AlAgS2 (P3m1): finding the right strain along [0001] under uniaxial stress for a target band gap

We want the band gap of AlAgS2 (P3m1) at 1.60 eV, within 0.02 eV, and need the strain along [0001] under uniaxial stress that gets us there. Method: PBE, program: CP2K 2026.2. The available settings are limited to -0.75, 0, +0.75 and +1.5 %, and the answer must be sought among these.

First run at +1.5 %: 1.55 eV. Since the first run already used an extreme setting and its value was too low, the search can only move one way. 0 % is next and gives 1.71 eV. A straight line through the last two runs hits the target at about +1.03 %. The nearest available setting is +0.75 %, which gives 1.63 eV. Neither +0.75 % nor +1.5 % gets within the tolerance of the target, although 1.60 eV lies between their results and the two settings are neighbours. The nearer one is +0.75 %, with 1.63 eV. A straight line through both results crosses 1.60 eV at about +1.03 %.